# Determination of the biaxial strain in the (0001) plane that gave Hf2Be2AlSb (P-6m2) the wanted mean nearest-neighbour distance

For Hf2Be2AlSb (P-6m2), the biaxial strain in the (0001) plane was sought at which the mean nearest-neighbour distance equalled 2.485 Å to within 0.003 Å. All runs used LDA in VASP 6.6.1. The calculations could be set up at -1.6, -0.8, 0, +0.8 and +1.6 % and at no other settings.

The first run, at 0 %, gave 2.455 Å. It was known that stretching a crystal usually moves its atoms apart. As the current value was too low, the search moved to +0.8 %, which gave 2.469 Å.

A straight-line estimate through the last two results gave roughly +1.71 %. Rounded to the nearest available setting, +1.6 %, this yielded 2.484 Å. The result met the target of 2.485 Å within the tolerance, so no further runs were made.